## MgZnH4O4 (P2/m): adjusting biaxial strain in the (100) plane to reach a given minimum direct gap

Target: a minimum direct gap of 2.958 eV for MgZnH4O4 (P2/m), to within 0.010 eV, by varying the biaxial strain in the (100) plane. Calculations were done with PBE+D4 in CP2K. Calculations can only be run at the following settings: -2.4, -1.2, 0, +1.2 and +2.4 %.

Starting at 0 %, we obtain 3.023 eV. The value is above the target. With only one point the direction is unclear, so a second run at −2.4 % was made, giving 3.146 eV. A straight line through the last two runs reaches the target at about +1.3 %. The nearest available setting is +1.2 %, which gives 2.956 eV. That is within the tolerance of the target, so the search stops here.